Problem: for Si3Ge (Cm), which strain along [100] under uniaxial stress brings the uniaxial stress to -2.2 GPa within 0.2 GPa? Each trial is a Tersoff calculation in LAMMPS 22 Jul 2025. The available settings are limited to -1.5, -0.75, +0.75 and +1.5 %.

Start at -0.75 %: the result is -1.1 GPa. With the value too high and given that more stretching needs more tensile stress, the search moves to -1.5 %. Result: -2.1 GPa. This is within the tolerance, and the search stops here, after two runs.